## Screening crystals that contain silicon for a target value of band gap

This section follows a search among 10 crystals that contain silicon for a band gap of 0.4 eV, within 0.1 eV, in which the candidates are calculated one at a time with PBE+D3(BJ) in GPAW. As a starting point, the following table lists the formation energy for each candidate, as known from earlier calculations.

\begin{tabular}{lrr}
\hline
candidate & structure & formation energy (eV/atom) \\
\hline
HfSiGe2O8 & Pmm2 & -2.09 \\
Al2CdSiO6 & P-3m1 & -2.19 \\
Si2CO2 & I-4m2 & -1.53 \\
CdSiN2 & P-6m2 & 0.98 \\
SiGe2Pb3Cl18 & R32 & -1.06 \\
SiSn2O2 & I-4m2 & -0.42 \\
HfSiSe & P4/nmm & -1.10 \\
SiSnSe2S2 & P2/m & -0.45 \\
MnAg2SiO4 & P-3m1 & -1.36 \\
SiC & rock salt & 0.37 \\
\hline
\end{tabular}

Earlier results for crystals that contain silicon show that those with a higher formation energy mostly have a smaller band gap. This guides the choice among the candidates. We begin with SiSn2O2, for which the calculation gives 0.0 eV. Being too low, this points towards a lower formation energy. The candidate SiGe2Pb3Cl18, with a formation energy of -1.06 eV/atom, gives 2.1 eV. The last two results, read as a straight line, place the target at a formation energy of about -0.54 eV/atom. This points to SiSnSe2S2, the nearest of the remaining candidates at -0.45 eV/atom, which gives 0.5 eV. This meets the target 0.4 eV within the tolerance, and the search among the crystals concludes after three runs.